We search for the biaxial strain in the (001) plane at which the volume per atom of TiVMnCo (P4mm) reaches 12.68 Å³ within 0.01 Å³, using SevenNet-l3i5 calculations in SevenNet. The available settings are limited to -0.75, 0, +0.75 and +1.5 %.

We start at 0 % and obtain 12.50 Å³. The current value is too low. Since stretching a crystal usually gives it more volume, the next run uses +1.5 % and gives 12.68 Å³. This satisfies the tolerance, and the search concludes.